At which biaxial strain in the (001) plane does the mean nearest-neighbour distance of Zn4TeS3 (Cm) come to 2.386 Å, within 0.001 Å? The question is addressed by calculations with SevenNet-0, carried out in SevenNet 0.13.0. Runs can be carried out at -3, -2, -1 and 0 %, and at no other settings.

For the first run, at -2 %, the value obtained is 2.394 Å. As the result is too high and stretching a crystal usually moves its atoms apart, the search moves to -3 %. That run gives 2.386 Å. The result is close enough to the target value of 2.386 Å, so the search ends after two runs.